## Finding the pressure that gives GaB5P3N3 (P3m1) the wanted lattice parameter c

The question is simple to state: what pressure gives GaB5P3N3 (P3m1) a lattice parameter c of 18.02 Å, to within 0.03 Å? Calculations with GFN1-xTB in tblite provide the answer. The settings at which I am able to carry out runs are 0, 1.5, 3 and 4.5 GPa.

I start with a run at 1.5 GPa and obtain 17.91 Å.

My result is too low at this point. Since pressure usually shortens the lattice parameters, the next setting should be 0 GPa. It gives 18.08 Å.

I have to stop here without a setting that works. The target, 18.02 Å, falls between the results for 0 GPa and 1.5 GPa, and these are adjacent settings. The nearer result belongs to 0 GPa (18.08 Å). Linear interpolation gives about 0.5 GPa for the target.